# Tuning the in-plane stress of Li2TaNbS6 (R3) by biaxial strain in the (0001) plane

The biaxial strain in the (0001) plane giving Li2TaNbS6 (R3) an in-plane stress of 1.915 GPa (within 0.200 GPa) is sought. Each run uses PBE in VASP. Runs are available only at -2, -1, +1 and +2 %.

Run 1, at +1 %: 0.914 GPa.

The result is too low, and more stretching needs more tensile stress. That points to +2 %, which was run next and gives 1.793 GPa. That meets the tolerance. No further runs needed.